**Search among crystals of three elements for a specified density of states near the Fermi level**

Among 11 crystals of three elements, a crystal with a density of states near the Fermi level of 0.501 states/eV per atom (tolerance 0.020 states/eV per atom) is sought. Candidates are calculated one after the other with LDA using GPAW 26.7.0 with local orbitals. All crystal structures had first been relaxed with r2SCAN+rVV10 before the values were calculated.

The following table gives the mean atomic mass, already known, for every candidate.

| candidate | structure | mean atomic mass (u) |
|---|---|---|
| Ga2Ge2S5 | P-3m1 | 49.4 |
| Ge2PbC | P3m1 | 91.1 |
| Cd2TeSe | P4/nmm | 107.8 |
| ReWTe4 | P-6m2 | 146.7 |
| CdCuO2 | P4/nmm | 52.0 |
| CoPSe3 | R-3 | 65.4 |
| Ge2SnC | P3m1 | 69.0 |
| SiGe2C | P3m1 | 46.3 |
| Ga2PN | Amm2 | 46.1 |
| Al2Ge2S5 | P-3m1 | 39.9 |
| MgPbS2 | P-6m2 | 73.9 |

Earlier results for crystals of three elements show that a higher mean atomic mass mostly goes with a higher density of states near the Fermi level. This is used to guide the choice of candidates.

Starting with SiGe2C, the result is 0.330 states/eV per atom.

Too low a value calls for a higher mean atomic mass, and MgPbS2, with 73.9 u, is calculated next, yielding 0.176 states/eV per atom.

For MgPbS2, the rule of thumb fails, as the result departs from the target. Other factors besides the mean atomic mass must play a part, and the search proceeds. As the value lies below the target, ReWTe4 is selected, having a higher mean atomic mass of 146.7 u. It gives 0.502 states/eV per atom.

This is the crystal that was sought, and the search ends after three runs.